### Finding the strain along [001] under uniaxial stress that sets the band gap of TiO2 (Pbcn)

At which strain along [001] under uniaxial stress does the band gap of TiO2 (Pbcn) reach 4.926 eV, within 0.005 eV? Calculations with PBEsol0 in the unnamed code answer this. The structures used here were relaxed with PBEsol before these calculations were made. Only the values -0.5, 0, +0.5 and +1 % can be sampled in the calculations.

The first run, at +1 %, gives 4.865 eV. Run one used the outermost setting, and the value came out too low. The remaining settings are all on one side. The search moved to 0 %. This run gave 4.928 eV. This result lies close enough to the target of 4.926 eV. The search stops after two runs.